Adjustment of biaxial strain in its plane to reach a specified band gap for BiSbTe3 (single layer)

This search addresses the biaxial strain in its plane at which BiSbTe3 (single layer) attains a band gap of 0.684 eV (tolerance 0.010 eV), using VASP 6.6.1 at the PBEsol level. The search was confined to the discrete settings -1, -0.5, 0, +0.5 and +1 %.

The first run, at 0 %, gives 0.765 eV. Being too high, this value is followed by a second run at +0.5 %, which is needed to determine the direction of change and gives 0.714 eV. From a straight line through the two most recent results, the target is expected at about +0.79 %. At +1 %, the nearest available setting, 0.664 eV is obtained. No setting meets the tolerance. The neighbouring settings +0.5 % and +1 % give results either side of the target of 0.684 eV, but neither lies close enough. The nearer is +1 %, with 0.664 eV, and a straight line between the two results reaches 0.684 eV at about +0.80 %.

The following table gives all runs described above, in the sequence in which they were carried out.

```
strain (%)	band gap (eV)
0	0.765
0.5	0.714
1	0.664
```